## Finding the biaxial strain in the (001) plane that sets the minimum direct gap of Ge2CO2 (I-4m2)

We look for the biaxial strain in the (001) plane at which Ge2CO2 (I-4m2) has a minimum direct gap of 1.912 eV, within 0.005 eV. The runs use r2SCAN+D3(BJ) in GPAW. The available settings are -0.5, 0, +0.5 and +1 %. No other settings can be run.

The first run, at 0 %, gives 1.985 eV.

Above target. With only one run the direction is unclear, so we test +1 %, which gives 1.915 eV.

The result meets the tolerance. We stop here.